Here the biaxial strain in the (001) plane serves as the setting to be tuned. The goal is a volume per atom of 11.13 Å³ for MgF2 (rutile), within 0.02 Å³, as calculated with PBE+D3(BJ) in GPAW 26.7.0. Runs could be carried out at -1, -0.5, 0, +0.5 and +1 % and at no other setting.

At 0 %, the result is 11.10 Å³.

It is known that stretching a crystal usually gives it more volume. With the current value too low, this fixes the side on which the next setting lies. The run at +0.5 % gave 11.18 Å³. Between the neighbouring settings 0 % and +0.5 %, the result passes the target of 11.13 Å³. Neither of the two results is close enough to count. The closest is the one for 0 %, at 11.10 Å³. The target would be reached at about +0.19 % if the result varied linearly between them.